Which strain along [11-20] under uniaxial stress gives BaSrO2 (P-6m2) a volume per atom of 18.35 Å³, within 0.02 Å³? Calculations with AM05, carried out in SIESTA, settle this. Calculations are available only at -2, -1, 0, +1 and +2 %.

The initial run is made at 0 % and gives 18.53 Å³. So far the value is too high. The relevant fact is that stretching a crystal usually gives it more volume. Accordingly, −2 % is tried next. Its result is 18.36 Å³. The target of 18.35 Å³ is thus met within the tolerance. The search ends after two runs.